# Li6AsP (P-6m2): finding the biaxial strain in the (10-10) plane that gives the wanted volume per atom

This page records a search for the biaxial strain in the (10-10) plane that brings the volume per atom of Li6AsP (P-6m2) to 16.606 Å³ (tolerance 0.060 Å³), using PET-MAD-S 1.6 in UPET. Runs are possible at 0, +1.5, +3 and +4.5 % and at no other settings.

First run: 0 %, result 15.297 Å³. The result so far is too low. Since stretching a crystal usually gives it more volume, I moved to +3 %, which gives 16.146 Å³. A straight line through the last two runs reaches the target at about +4.6 %. The nearest setting available is +4.5 %, which gives 16.580 Å³. The target of 16.606 Å³ is met within the tolerance, and the search stops.